# Selecting from films that contain aluminium a crystal with a required ionisation energy

Out of 12 films that contain aluminium, I looked for one with an ionisation energy of 5.245 eV, within 0.030 eV. Each candidate was calculated in turn using HSE06 in VASP 6.6.1. The geometries come from an earlier relaxation with PBE.

Values of the band gap from earlier calculations are available for all the candidates and are listed in the table.

| candidate | crystal structure | film | band gap (eV) |
|---|---|---|---|
| Al2CS(11-20) | R3m | 10.4 Å | 1.71 |
| AlAs(110) | zinc blende | 6.1 Å | 0.91 |
| RbAlF4(100) | P4/mbm | 10.4 Å | 7.95 |
| AlBAs2(11-20) | R3m | 7.4 Å | 1.39 |
| AlN(11-20) | P6_3/mmc | 9.9 Å | 3.08 |
| Al2AsP(11-20) | P3m1 | 11.9 Å | 2.32 |
| AlGa2SbAs2(010) | Cm | 8.4 Å | 1.63 |
| CaLaAlO4(100) | I4mm | 7.5 Å | 4.28 |
| Al5As2P3(11-20) | R3m | 7.9 Å | 1.99 |
| Al2GaSb3(11-20) | P3m1 | 6.6 Å | 0.61 |
| AlGa2SbP2(11-20) | P3m1 | 6.1 Å | 0.88 |
| Al5B5Sb2As8(11-20) | – | 9 Å, Sb at the surface | 1.03 |

Previous results indicate that, for films that contain aluminium, those with a larger band gap tend to have a higher ionisation energy as well. I used this to select the candidates.

The calculation for AlBAs2(11-20), the first candidate, gives 5.543 eV. The value is above the target, so the next candidate has a smaller band gap. This is AlAs(110) (0.91 eV), which gives 5.793 eV. The result for AlAs(110) moved away from the target, against the rule of thumb, so the band gap is clearly not all that matters. The search continues below. Since the result is too high, I moved to Al2GaSb3(11-20), whose band gap is smaller at 0.61 eV, and this gives 5.230 eV. This lies close enough to the target of 5.245 eV, so the search ended with this crystal after three runs.